The task is to find, among 16 crystals of space group Pmm2, one with a formation energy of -0.558 eV/atom ± 0.100 eV/atom. The candidates are calculated one after another with PBEsol in Quantum ESPRESSO. Earlier calculations give the following values of mean nearest-neighbour distance for the candidates.

\begin{tabular}{lr}
\hline
candidate & mean nearest-neighbour distance (Å) \\
\hline
NbV3C2N2 & 2.0793 \\
SrMgHfPbO6 & 2.0989 \\
Ti2NbVPdSi3 & 2.5720 \\
WMoO6 & 1.8177 \\
MgZn5Se6 & 2.4465 \\
In2B2AsP3 & 2.1704 \\
VCrN2 & 2.0154 \\
Ca6As2IBr3Cl2 & 2.8712 \\
ZrHf2TiSi4 & 2.6639 \\
ZrHf2TiO8 & 2.0214 \\
ZnCd3S4 & 2.4244 \\
HfCrN2 & 2.1068 \\
Al3Ir & 2.6498 \\
Ni8SiGe3 & 2.3370 \\
Au12Sn3Sb & 2.9009 \\
Nb3Zn & 2.6467 \\
\hline
\end{tabular}

Earlier results for crystals of space group Pmm2 show that those with a larger mean nearest-neighbour distance mostly have a higher formation energy. This guides the choice of candidates.

For Nb3Zn, chosen first, the result is 0.134 eV/atom. The result is above the target. The next candidate should have a smaller mean nearest-neighbour distance, and ZnCd3S4 (mean nearest-neighbour distance 2.4244 Å) gives -0.666 eV/atom. Joining the last two results by a straight line gives a mean nearest-neighbour distance of about 2.4544 Å for the target. Among those left, MgZn5Se6 is closest, at 2.4465 Å, and it gives -0.748 eV/atom. The result for MgZn5Se6 moved away from the target, contrary to the rule of thumb. The mean nearest-neighbour distance is therefore not all that determines the result. The search continues. A candidate with a larger mean nearest-neighbour distance should bring the value up. The next one is Ti2NbVPdSi3, whose mean nearest-neighbour distance is 2.5720 Å, and it gives -0.537 eV/atom. This crystal is the one sought, and the search ends.